### Working out the strain along [100] under uniaxial stress needed for a given volume per atom in WMoO6 (P4/n)

What we set out to find was the strain along [100] under uniaxial stress that brought the volume per atom of WMoO6 (P4/n) to 13.36 Å³ within 0.02 Å³, using PBEsol calculations in VASP. Only the settings -2, -1, 0, +1 and +2 % are admissible for the calculations.

We started at 0 % and got 13.48 Å³.

Since stretching a crystal usually gives it more volume, and our value was too high, we went to -2 % next. It came out at 13.27 Å³.

From the last two runs, a linear estimate gave about -1.1 %. We could not run exactly there, so we took -1 % and got 13.37 Å³.

That was within the tolerance, so we stopped there.

All of the runs from above are collected in the table below, first to last.

```
strain (%)  volume per atom (Å³)
0                          13.48
-2                         13.27
-1                         13.37
```